Which of these 10 crystals of space group C2/m that contain tin has a lattice parameter c of 6.873 Å, within 0.080 Å? I answered this with HISS calculations in the unnamed plane-wave code, one candidate after another.

The mean atomic mass is already known for every candidate and is listed below.

<table>
<tr><th>candidate</th><th>mean atomic mass (u)</th></tr>
<tr><td>NiCuAg2Sn4</td><td>102</td></tr>
<tr><td>Co2NiCuSn4</td><td>89</td></tr>
<tr><td>NiCuPd2Sn4</td><td>101</td></tr>
<tr><td>SnPb3S4</td><td>109</td></tr>
<tr><td>MnRu5Sn6</td><td>106</td></tr>
<tr><td>FeRu5Sn6</td><td>106</td></tr>
<tr><td>NiCuAu2Sn4</td><td>124</td></tr>
<tr><td>CoRu5Sn6</td><td>106</td></tr>
<tr><td>SnPb3Te4</td><td>156</td></tr>
<tr><td>SnPb3Se4</td><td>132</td></tr>
</table>

I rely on a trend seen in earlier results for crystals of space group C2/m that contain tin: those with a higher mean atomic mass mostly have a larger lattice parameter c. I start with SnPb3Se4, which gives 7.494 Å. That is too high, so I take a crystal with a lower mean atomic mass: NiCuAu2Sn4, with 124 u. It gives 7.277 Å. Going by a straight line through the last two results, the target lies near a mean atomic mass of 109 u. The closest remaining candidate is SnPb3S4, at 109 u, which gives 7.246 Å. Too high, so I move to a lower mean atomic mass and pick NiCuPd2Sn4 (101 u). The result is 6.845 Å. The result is close enough to 6.873 Å, which makes this the crystal I was after.